Selection by formation energy from crystals that contain germanium

Which of 11 crystals that contain germanium has a formation energy of 0.323 eV/atom, within 0.030 eV/atom? Formation energy is calculated for one candidate at a time with PBE in the unnamed code. Earlier calculations give the following volume per atom for each candidate.

```
candidate     structure  volume per atom (Å³)
Ge4SnTe2S3         I4mm                25.728
Co4SiGe           P-6m2                11.124
Si4GeSnC2            Pm                17.020
Si2GeC            P-4m2                15.294
Si14GeSn          P-42m                21.440
ZrHfGe2O8          C222                12.747
Si9Ge               R3m                20.741
PtRu3Si2Ge2        Amm2                14.351
Co5Pd3Si2Ge2       Pmm2                12.633
Co3NiSi3Ge           R3                11.395
FeCo3Si3Ge           R3                11.329
```

Earlier results for crystals that contain germanium show that those with a larger volume per atom mostly have a higher formation energy. This guides the choice of candidates.

1. First calculated: FeCo3Si3Ge, with a formation energy of −0.449 eV/atom.
2. The value is too low. Si4GeSnC2, whose volume per atom is larger at 17.020 Å³, is calculated next and gives 0.322 eV/atom.

This crystal fits the search, which ends after two runs.